The target is a Drude plasma energy of 5.678 eV, within 0.100 eV, among 11 crystals of space group Cmmm. We evaluate the candidates singly with PBEsol in VASP. The table below lists the volume per atom of every candidate from earlier calculations.

```
candidate,volume per atom (Å³)
Al3NiRu2,12.73
MnNi2Pt,12.29
TiTaMo4,15.67
NbW3,16.08
V5Al,13.30
TiNbAl2,16.06
TiMo,15.38
Fe2CoPt,12.24
Ta5V,16.96
CuPt3,14.21
Co2WMo,12.61
```

Earlier work on crystals of space group Cmmm shows the Drude plasma energy mostly rising together with the volume per atom, so candidates with a larger volume per atom are expected to have a higher Drude plasma energy. We begin with TiTaMo4, which gives 6.739 eV. The result exceeds the target. We therefore pick CuPt3, whose volume per atom is smaller at 14.21 Å³, and obtain 7.437 eV. The result for CuPt3 moves away from the target, against the rule of thumb, so the volume per atom is not all that counts. The search goes on. Since the value lies above the target, we choose a smaller volume per atom and calculate MnNi2Pt (12.29 Å³), which gives 5.635 eV. This crystal is the one the search looks for, so it ends here.